## Picking from crystals that contain tellurium a crystal with the right effective hole mass

I looked for one of 12 crystals that contain tellurium with an effective hole mass of 0.092 mₑ within 0.010 mₑ, calculating the candidates one by one with PBEsol in ABINIT.

For each candidate, the band gap is known from earlier work, and I've listed it below.

```
candidate    structure  band gap (eV)
CaPbTe2           R-3m           1.40
SrTe         rock salt           1.54
ZnCdTe2            R3m           0.71
Mg2ZnCdTe4        P3m1           1.12
CaYScTe2Se2       P2/m           0.47
Zn2HgTe3         I-4m2           0.39
Zn5Te4Se           I-4           1.19
CaIn2Te4           I-4           1.05
MgZn2TeS2         P3m1           0.43
Mg4Te3S          Pm-3m           0.42
Mg5Te4Se           I-4           2.29
LiGaTe2          I-42d           1.67
```

Past results for crystals that contain tellurium show the band gap and effective hole mass rising together for the most part, with a larger band gap generally meaning a larger effective hole mass. That shaped the order of the search.

1. CaYScTe2Se2 was calculated first and gave an effective hole mass of 0.263 mₑ.
2. With the result too high, I turned to Zn2HgTe3, which has a smaller band gap (0.39 eV), and obtained 0.086 mₑ.

So this is the crystal in question, and the search ended after two runs.